At which pressure does the minimum direct gap of Cs2Pb2I3Br3 (Pmmm) reach 1.171 eV, within 0.020 eV? I answered this with PBE calculations in SIESTA. All structures come from an earlier relaxation with PBEsol. Runs are possible at 0, 0.5, 1 and 2 GPa and at no other settings.

First run: 0.5 GPa, result 1.070 eV. The result is too low. I made a second run at 1 GPa to find the direction, and it gives 0.982 eV. The linear estimate from the last two points is about -0.07 GPa. I ran the closest available setting, 0 GPa, and got 1.163 eV. This lies within the tolerance, which ends the search after three runs.